# K3Sb (P6_3/mmc) and isotropic strain: a step-by-step search for a wanted band gap

Suppose we want the band gap of K3Sb (P6_3/mmc) to be 0.40 eV, within 0.01 eV. At which isotropic strain does this happen? We find out through calculations with PBEsol, run in the unnamed plane-wave code. Only 0, +0.75, +1.5 and +2.25 % are available as settings for the runs, and any answer must be chosen from among them.

The first run is made at 0 % and gives a value of 0.43 eV. Since the first run sat at the edge of the available settings and its value was too high, all remaining candidates lie on one side. Of these, +0.75 % comes next, and it gives 0.40 eV. The result lies within the tolerance, which means the search is finished. Reaching 0.40 eV took two runs.